### Setting share of Te replaced by Se to obtain a target longitudinal speed of sound for BeTe (zinc blende)

The aim was to find the share of Te replaced by Se at which the longitudinal speed of sound of BeTe (zinc blende) reached 5.0 km/s, within 0.1 km/s. Calculations with PBEsol in VASP were used to answer this. Runs were possible only at the following settings: 0, 25, 50, 75 and 100 %.

Starting at 100 %, the calculated value was 5.9 km/s. A value that was too high came from the first run, which had used the setting at the end of the range. The search therefore continued with 75 % on the only side left, and this run gave 5.5 km/s. A linear estimate from the last two runs put the target at about 44 %, so the next run was made at the nearest available setting, 50 %. It gave 5.2 km/s. The last two runs, joined by a straight line, pointed to about 33 %. At 25 %, the closest available setting, the result was 4.9 km/s. The result lay close enough to the target of 5.0 km/s, so the search stopped here.